### Finding the pressure at which CuAg2Sn (Pmn2_1) reaches a given density

Runs with PBEsol in GPAW 26.7.0 were made to find the pressure at which CuAg2Sn (Pmn2_1) had a density of 10.3 g/cm³, within 0.1 g/cm³. Calculations could be carried out only at 0, 5, 10, 15 and 20 GPa.

The first run, at 0 GPa, gave 9.8 g/cm³. Because pressure raises the density, a result that was too low indicated which side to search next. The workflow ran 10 GPa and obtained 10.6 g/cm³. The last two runs, joined by a straight line, pointed to about 6.3 GPa. At 5 GPa, the closest available setting, the result was 10.3 g/cm³. This met the tolerance, and no further runs were needed. In total, three runs were made.